Calculations with PBE in GPAW 26.7.0 are used to find the thickness of a hydrogen-capped film with (0001) faces that brings the band gap of Si (P6_3/mmc) to 0.90 eV within 0.01 eV. Only the following settings can be evaluated: 9.5, 12.7, 15.9 and 19.1 Å.

At 15.9 Å, the initial run gives 0.67 eV. This is below the target. As a single run does not show in which direction to move, a second run is made at 12.7 Å. It gives 0.76 eV. The change was in the correct direction but insufficient, so the search continues further to 9.5 Å, where the value is 0.90 eV. This meets the tolerance, and the search is complete after three runs.